Among 16 crystals of space group R3m, we search for one with an effective electron mass of 0.55 mₑ, within 0.03 mₑ. Candidates are calculated one at a time with vdW-DF-cx in SIESTA. The table lists the band gap of the candidates, taken from earlier calculations.

| candidate | band gap (eV) |
|---|---|
| Mg5SeS4 | 2.845 |
| ScSbO3 | 2.802 |
| AlCdSbSe | 0.530 |
| LaSbO3 | 3.186 |
| MgBe3Te2S2 | 1.893 |
| Al2AsP | 1.327 |
| Mg2Zn3Te4Se | 0.819 |
| ScInH2F2 | 0.667 |
| Mg2PI | 1.151 |
| Mg2Zn5O7 | 1.230 |
| Ca2Zn5O7 | 1.194 |
| InAlSb2 | 0.339 |
| BaTiO3 | 2.236 |
| LiAlSe2 | 0.761 |
| KScH2F2 | 3.434 |
| Mg2PBr | 0.491 |

In crystals of space group R3m, earlier results link a larger band gap mostly to a larger effective electron mass. This trend guides which candidate comes next.

We start with Mg2PI, which gives 0.19 mₑ. The result is too low. Next is Al2AsP, whose band gap is larger (1.327 eV), giving 0.32 mₑ. Too low, so we move to a larger band gap: MgBe3Te2S2, with 1.893 eV, gives 0.41 mₑ. A linear estimate from the last two results gives a band gap of about 2.773 eV. The closest remaining candidate, ScSbO3 at 2.802 eV, yields 0.55 mₑ. The result meets the target of 0.55 mₑ within tolerance, and the search ends with this crystal after four runs.